**Mean nearest-neighbour distance of AlIn2SbAs2 (Imm2) as a function of strain along [001] under uniaxial stress**

The strain along [001] under uniaxial stress is sought at which AlIn2SbAs2 (Imm2) has a mean nearest-neighbour distance of 2.6061 Å, with a tolerance of 0.0005 Å. Calculations with r2SCAN in VASP decide the question. Runs can be performed at -1.2, 0, +1.2 and +2.4 %, and at no other setting.

The first run, at +1.2 %, gives 2.6091 Å.
Present result: too high. Relevant relation: stretching a crystal usually moves its atoms apart. Next setting: 0 %. Result at 0 %: 2.6060 Å.
The result, 2.6060 Å at 0 %, lies within the tolerance. The search ends after two runs.
Exact 2.6061 Å: about +0.04 %, by interpolation between runs.